A search among crystals of space group Fm-3m for a crystal with a given band gap

Among 15 crystals of space group Fm-3m, we seek one whose band gap equals 0.86 eV within 0.20 eV, evaluating the candidates one after another with r2SCAN+rVV10 in the unnamed code. The mean atomic mass is already known for every candidate and is listed in the table below.

| candidate | mean atomic mass (u) |
|---|---|
| CdSe | 95.69 |
| CdS | 72.23 |
| TaN | 97.48 |
| SrHfBr6 | 93.19 |
| SnSe | 98.84 |
| AlN | 20.49 |
| ScAlH6 | 9.75 |
| BaTeH6 | 33.87 |
| K2PtCl6 | 54.00 |
| Ti3Al | 42.65 |
| InSb | 118.29 |
| K3GaF6 | 30.10 |
| BiTe | 168.29 |
| Rb2TiCl6 | 47.94 |
| GeTe | 100.11 |

Since earlier results for crystals of space group Fm-3m show a higher mean atomic mass mostly accompanying a smaller band gap, the search among them relied on this tendency.

For the first candidate, TaN, the calculation gives 0.00 eV.

This is too low, so a crystal with a lower mean atomic mass comes next: CdS, whose mean atomic mass is 72.23 u. It gives 0.73 eV.

Its value matches the target of 0.86 eV within the tolerance, so this crystal is the one the search was looking for.